For Mg2ZnCdO4 (R3m), the pressure is varied until the lattice parameter c reaches 30.613 Å, within 0.010 Å. Each value comes from PET-OMat-S in UPET. Runs are only possible at the settings 0, 1.5, 3 and 4.5 GPa.

A first run at 0 GPa yields 30.895 Å. The value so far is too high. Since pressure usually shortens the lattice parameters, the next setting is 3 GPa, which gives 30.701 Å. A straight line through the two latest runs hits the target near 4.4 GPa, so the next run is at 4.5 GPa. It gives 30.611 Å. This is within the tolerance, so the search ends.